For LuTaO4 (P-4m2), we look for the pressure that brings the density to 10.442 g/cm³, within 0.020 g/cm³. The runs are done with optB88-vdW in CP2K. Runs can only be done at 0, 1.5, 3, 4.5 and 6 GPa. Nothing in between is available.

A first run at 0 GPa gives a value of 10.356 g/cm³.

So far the result is too low. It is known that pressure raises the density. This points to 3 GPa as the next setting, and it gives 10.523 g/cm³.

A straight line through the last two runs reaches the target at about 1.5 GPa. The nearest available setting is 1.5 GPa, which gives 10.435 g/cm³.

The target of 10.442 g/cm³ is met within the tolerance, and the search finishes after three runs.